This search looked for the biaxial strain in the (001) plane at which ZrSiGe2O8 (Cmmm) had an in-plane stress of 2.815 GPa, within 0.600 GPa. All runs used PBEsol in VASP 6.6.1. Runs could be carried out only at -1.6, -0.8, +0.8 and +1.6 %.

We started at -0.8 %, which gave -3.118 GPa. The next setting followed from physics: more stretching needs more tensile stress. As the value was too low, we ran +0.8 %, which gave 2.855 GPa. With this result inside the tolerance, the search was complete after two runs.